# A target ionisation energy sought within sheets that contain hafnium

The aim is to identify, among 11 sheets that contain hafnium, one whose ionisation energy equals 5.71 eV within 0.05 eV. Each candidate is calculated separately in CP2K using PBE. The table below shows the band gap of each candidate, as obtained in earlier calculations.

```
candidate,band gap (eV)
Hf3Se2S4,1.12
HfSe3,0.39
ZrHf2TiS8,0.72
ZrHf2TeSe5,0.19
HfPtSe4,0.35
ZrHf3S8,1.29
ZrHfSeS3,0.86
HfPtSnSe6,0.84
ZrHf2Se6,0.58
HfSnN2Cl2,1.31
Zr2Hf2Se5S3,0.68
```

The search is guided by earlier results for sheets that contain hafnium: in these, a larger band gap is mostly accompanied by a higher ionisation energy.

The search begins with Zr2Hf2Se5S3, for which the calculated ionisation energy is 5.98 eV.

With the value too high, ZrHf2Se6 is chosen next for its smaller band gap of 0.58 eV. The calculation returns 5.70 eV.

This lies within the tolerance around the target of 5.71 eV, so this crystal is the one sought. The search required two runs.